Target: a lattice parameter a of 5.9430 Å for Sn6O (P-31m), to within 0.0100 Å. Variable: pressure. Calculations: PBEsol, SIESTA. Calculations are available only at 0, 2, 4 and 8 GPa.

The search begins at 0 GPa with a result of 6.0301 Å. It is known that pressure usually shortens the lattice parameters. As the value so far is too high, the search continued with 4 GPa. The result was 5.8828 Å. By a linear estimate from the two latest runs, the target lies at about 2.4 GPa. The run is made at 2 GPa, the nearest possible setting, and gives 5.9487 Å. The deviation from the target 5.9430 Å is within the tolerance, so the search stops here.